### Finding the thickness of a film with (0001) faces that gives Al2O3 (R-3c) a chosen electron affinity

Which thickness of a film with (0001) faces gives Al2O3 (R-3c) an electron affinity of 1.249 eV? The tolerance is 0.010 eV. Runs with r2SCAN in VASP 6.6.1 settle this. The structures used here come from an earlier relaxation with PBEsol. Each run must use one of the settings 6.5, 8.7, 10.8 and 13 Å.

The first run, at 8.7 Å, gives 1.331 eV.

The result is too high. A second point is needed to find the direction. At 13 Å the value is 1.250 eV. This lies within the tolerance, and the search ends.